# Finding the share of Nb replaced by Ta for a target formation energy in NbGe2 (P6_222)

For NbGe2 (P6_222), the share of Nb replaced by Ta is varied until the formation energy reaches −0.211 eV/atom, within 0.009 eV/atom. Each value comes from optB88-vdW in CP2K. Only the settings 0, 33.3, 66.7 and 100 % are available for runs.

The search begins at 0 %, with a result of −0.227 eV/atom. 33.3 % is tried next and gives −0.182 eV/atom. It was the only direction left, because the first run used an extreme setting and its value was too low. The search ends without a match. The target of −0.211 eV/atom falls between the results of the neighbouring settings 0 % and 33.3 %, and both miss it by more than the tolerance. 0 % comes closest, at −0.227 eV/atom. Linear interpolation puts the target near 12 %.